**Finding the biaxial strain in the (0001) plane at which Al2O3 (R-3c) reaches a target minimum optical phonon frequency**

Calculations with rigid-ion Morse in LAMMPS were used to determine the biaxial strain in the (0001) plane at which Al2O3 (R-3c) attains a minimum optical phonon frequency of 255 cm⁻¹, within 1 cm⁻¹. Only the settings -0.8, 0, +0.8 and +1.6 % are accessible in the present set of runs.

At 0 %, the initial calculation yields 257 cm⁻¹.

This is too high. Since one run does not show which direction to take, a second run was made at +1.6 %, giving 245 cm⁻¹.

Between 0 % and +1.6 % the result crosses the target. At +0.8 %, the next run gives 251 cm⁻¹.

Between the adjacent settings 0 % and +0.8 % the result passes through the target of 255 cm⁻¹, yet neither falls within the tolerance. 0 % gives the nearest value, 257 cm⁻¹. Interpolating linearly, the target would be met at about +0.27 %.

For completeness, the table below gives every run described above in chronological order.

| strain (%) | min. optical phonon at Γ (cm⁻¹) |
|---|---|
| 0 | 257 |
| 1.6 | 245 |
| 0.8 | 251 |